Calculations with PBEsol, run in Quantum ESPRESSO, are used to find the pressure that gives LiNiSO (R3m) a density of 4.651 g/cm³ within 0.030 g/cm³. Runs can be carried out at the following settings only: 0, 4, 8 and 16 GPa.

Starting at 0 GPa, the result is 4.291 g/cm³.

As pressure raises the density, and the present result is too low, the setting 8 GPa lies on the appropriate side. Its run gives 4.660 g/cm³. This value meets the tolerance, and no further runs are needed.